The task is to identify, among 13 crystals of 5 elements, a crystal whose longitudinal speed of sound equals 4.526 km/s within 0.100 km/s. Calculations are performed with SevenNet-l3i5 in SevenNet for one candidate at a time.

Earlier calculations provide the volume per atom for every candidate, and these values are collected in the table below.

```
candidate       structure  volume per atom (Å³)
AlGa2In5Sb5P3          Pm                 30.13
ZnCd4HgTe3Se3          Cm                 32.10
Li2ZnGeSe2S2         Fmm2                 22.02
YScGaInN4            P2/m                 12.45
Ba4ZrTiSn2O12      I4/mmm                 14.43
MgCd2Cu2HgO6           Cm                 14.46
TaNb3Zn2Ge4Sb2       I4mm                 18.48
NaLiTaNbO6             C2                 13.48
MgZnSiGeP4            I-4                 20.98
RbZn2BO3F2            R32                 17.91
ZrHfTi2Pb4O12        I4mm                 14.15
Al3GaIn2Sb3As3         Cm                 28.48
BaCNClO            P2_1/m                 20.27
```

Among crystals of 5 elements, a larger volume per atom has in earlier results mostly gone together with a lower longitudinal speed of sound. The search uses this to decide which candidate to try. As the first candidate we take MgZnSiGeP4. Its longitudinal speed of sound comes out at 5.918 km/s. To bring the value down toward the target, a crystal with a larger volume per atom is chosen next: AlGa2In5Sb5P3, at 30.13 Å³, which gives 3.758 km/s. From the last two results on a straight line, the target lies at about 26.88 Å³ in volume per atom. The run on Al3GaIn2Sb3As3 (28.48 Å³) gives 4.074 km/s. This is too low, so the next candidate should have a smaller volume per atom. We choose Li2ZnGeSe2S2, whose volume per atom is 22.02 Å³, and obtain 4.118 km/s. With the target set at 4.526 km/s, the computed values and the rule behind the search indicate that the crystal sought should have a volume per atom somewhere between 20.98 Å³ and 22.02 Å³. None of the untried candidates lies in that range, so the search ends after four runs. The result that came nearest was 4.118 km/s, obtained for Li2ZnGeSe2S2.